Which of 10 crystals that contain niobium has a Debye temperature of 595 K, within 10 K? We calculated the Debye temperature with PET-MAD-S 1.6 in UPET, one candidate at a time.

The known values of the mean atomic mass for the candidates are given in the following table.

| candidate | mean atomic mass (u) |
|---|---|
| NbMoTe3 (P2_1/m) | 114.33 |
| NbVMo2O8 (P2/m) | 38.65 |
| ZrHf2NbN4 (P-6m2) | 74.64 |
| Ta2NbW5 (I4/mmm) | 171.75 |
| Hf5NbC6 (C2/m) | 88.12 |
| NbInS2O2 (Cmmm) | 50.64 |
| Nb2Si2CN (P4mm) | 44.67 |
| Nb4CN2 (I-4m2) | 58.81 |
| Nb4As3C (P3m1) | 76.05 |
| TiNbSi4 (Pmma) | 42.19 |

Among crystals that contain niobium, a higher mean atomic mass has mostly been found together with a lower Debye temperature in earlier results, and the selection of candidates was guided accordingly.

For Hf5NbC6, the first candidate, the calculation yields 544 K. As the result falls short of the target, we turned to a crystal with a lower mean atomic mass, namely ZrHf2NbN4 (74.64 u), which yields 591 K. As this value matches the target within the tolerance, the search ends with this crystal, after two runs in total.